Runs with PBEsol in VASP 6.6.1 determine at which biaxial strain in the (0001) plane the mean nearest-neighbour distance of K4HgCS (R3m) comes to 2.6887 Å, within 0.0010 Å. The available settings are limited to -2, -1, 0, +1 and +2 %.

The run at 0 % comes first and gives 2.7030 Å.

The current value is too high, and stretching a crystal usually moves its atoms apart. The search therefore moves to -1 %, which yields 2.6985 Å.

A linear estimate from the last two runs gives about -3.2 %. The closest setting available is -2 %, which yields 2.6891 Å.

The result meets the target of 2.6887 Å within tolerance, so the search stops here, after three runs.